We seek the pressure at which the volume per atom of Ti2FeS4 (spinel) comes to 16.2 Å³, within 0.1 Å³. Each run is a calculation with PBEsol in Quantum ESPRESSO. Runs are possible at 0, 2, 4 and 6 GPa and at no other setting.

A first calculation at 0 GPa gives 17.1 Å³. The value so far is too high. It is known that pressure lowers the volume per atom. The next setting is therefore 2 GPa, on the side this points to. It gives 16.8 Å³. A straight line through the last two runs reaches the target at about 6.0 GPa. The nearest available setting is 6 GPa, and it gives 16.2 Å³. With this result the target is met within the tolerance. In total the search took three runs.